Using PBE in GPAW, we calculate the minimum direct gap of 11 crystals of space group P-3m1 one by one until one comes within 0.1 eV of 2.0 eV. We relaxed the structures with PBEsol first and then ran the calculations on them. We already have the mean atomic mass for each candidate, so we list it here:

```
candidate    mean atomic mass (u)
K2PtF6                         43
ScAl2InO6                      31
Li2AuCl3                       53
K2AuCl3                        64
Ba3ZrPb2O9                     71
MoTe2O9                        41
AlInCu2O4                      42
ScAl2N3                        23
Rb4TiPtBr12                    86
BaSnP2O8                       37
ScGaCu2O4                      38
```

The choice is guided by a trend seen in earlier results for crystals of space group P-3m1: the ones with a higher mean atomic mass mostly have a smaller minimum direct gap.

The first candidate is ScAl2N3, and its minimum direct gap comes out as 2.2 eV. Too high, so the next candidate should have a higher mean atomic mass. We take ScAl2InO6 (31 u) and get 3.2 eV. The result for ScAl2InO6 went the wrong way, so the mean atomic mass alone does not decide it. We continue with the search. To bring the value down, we choose a crystal with a higher mean atomic mass, namely Li2AuCl3 (53 u). The result is 2.0 eV. This is close enough to the target of 2.0 eV, so the search ends with this crystal after three runs.